# Which of the crystals that contain platinum has the wanted net spin moment per atom

PBE+U calculations in VASP are run one candidate at a time to find which of 10 crystals that contain platinum has a net spin moment per atom of 0.49 μB, within 0.08 μB. Values of the volume per atom from earlier calculations are collected below for all candidates.

| candidate | structure | volume per atom (Å³) |
|---|---|---|
| Eu3Pt7B2 | R-3m | 17.56 |
| Gd3Au6PtB2 | R-3m | 18.60 |
| V2Pt2O7 | Fd-3m | 10.64 |
| Ca7FePt2O12 | R32 | 12.87 |
| CaMn3Pt4O12 | Immm | 11.57 |
| FePtRu2O6 | Cmmm | 11.56 |
| Ca7NiPt2O12 | R32 | 12.79 |
| GdPt3Ru3As4 | P-6m2 | 16.55 |
| EuCdPt | Pnma | 24.34 |
| Gd6Al4Pt13 | Im-3m | 19.17 |

The choice is guided by earlier results for crystals that contain platinum: those with a larger volume per atom mostly have a larger net spin moment per atom.

Starting with GdPt3Ru3As4, the net spin moment per atom comes out as 0.00 μB.

Too low. Next comes Gd3Au6PtB2, whose volume per atom is larger at 18.60 Å³, and it gives 1.88 μB.

The last two results, joined by a straight line, suggest a volume per atom near 17.08 Å³. Next is Eu3Pt7B2 (17.56 Å³), the closest remaining, with 1.76 μB.

After three runs, no crystal matching the target of 0.49 μB was found. The results and the search rule place the required volume per atom between 16.55 Å³ and 17.56 Å³. No remaining candidate lies in this interval. Closest so far: GdPt3Ru3As4, with 0.00 μB.